## Searching over the biaxial strain in the (0001) plane to reach a target band gap for ZrSe2 (CdI2 type)

Our goal was a band gap of 0.85 eV, within 0.03 eV, for ZrSe2 (CdI2 type). The question was which biaxial strain in the (0001) plane gave this, and we found out by calculation with HSE06 in VASP. We did not relax the structures in this step. They had already been relaxed with r2SCAN+D3(BJ). We could only run calculations at -2.25, -1.5, -0.75 and 0 %, so we limited the search to these settings.

At -2.25 %, the first calculation gave 0.67 eV. We had started at one end of the range, and the result there was already too low. Because no setting lay further out on that side, the search could only continue in the other direction. The next run used -0.75 % and returned 0.92 eV. The last two runs defined a straight line, which met the target at about -1.17 %. We chose -1.5 % as the nearest setting, and it gave 0.79 eV. No available setting gave a value within the tolerance. The target of 0.85 eV was between the results for -1.5 % and -0.75 %, and since these two were neighbours, there was nothing left to test between them. We recorded -1.5 % as the closest, with 0.79 eV, and noted that a straight line between the two results crossed the target at about -1.15 %.